**Tuning the volume per atom of MoN (WC type) by biaxial strain in the (0001) plane**

I ask at which biaxial strain in the (0001) plane the volume per atom of MoN (WC type) reaches 9.879 Å³, within 0.020 Å³, and answer it with LDA calculations in SIESTA 5.4.2. The available settings are limited to 0, +0.8, +1.6 and +2.4 %. No other settings can be run.

Beginning with 0 %, I get 9.788 Å³. So far the result is too low. It is known that stretching a crystal usually gives it more volume. This points me to +1.6 %, and that run gives 10.003 Å³. On a straight line through the last two runs the target lies at about +0.68 %, so I go to +0.8 %, the nearest setting on offer. It gives 9.892 Å³. The result falls inside the tolerance, and I stop the search at this point.